**Finding the biaxial strain in the (0001) plane that gives GaCuO2 (R-3m) a target c-axis lattice thermal conductivity at 300 K**

The aim of this search is to find the biaxial strain in the (0001) plane at which the c-axis lattice thermal conductivity at 300 K of GaCuO2 (R-3m) reaches 21.10 W/(m K), within 0.40 W/(m K). Each run is a PET-OMAD-S calculation in UPET. The set of settings for which runs can be carried out is fixed to -1, 0, +1 and +2 %.

At 0 %, the first calculation gives 23.09 W/(m K). The value is too high. Since one run alone does not tell which direction lowers it, a second run follows at +2 %, giving 18.84 W/(m K). A straight line through the last two runs reaches the target at about +0.9 %. The nearest available setting is +1 %, which gives 20.85 W/(m K). That is close enough to the target of 21.10 W/(m K), and the search stops after three runs.